### SiGe2Sn (C2/m): locating the biaxial strain in the (001) plane that yields a chosen strain normal to the plane

Using PBE in VASP, runs on SiGe2Sn (C2/m) are made at several values of biaxial strain in the (001) plane until the strain normal to the plane comes to -1.3 %, within 0.1 %. It should be recorded that runs were possible at -2, -1, +1 and +2 % and at no other settings.

A first calculation was made at -1 %. It gave 0.6 %. Given that a crystal that is stretched in a plane usually gets thinner across it, a value that is too high indicates on which side the next setting should lie. Accordingly, +1 % was chosen and gave -0.6 %. The last two results, joined by a straight line, indicate roughly +2.2 %. At +2 %, the closest setting, the result was -1.2 %. The target is thus met within the tolerance, and the search concludes.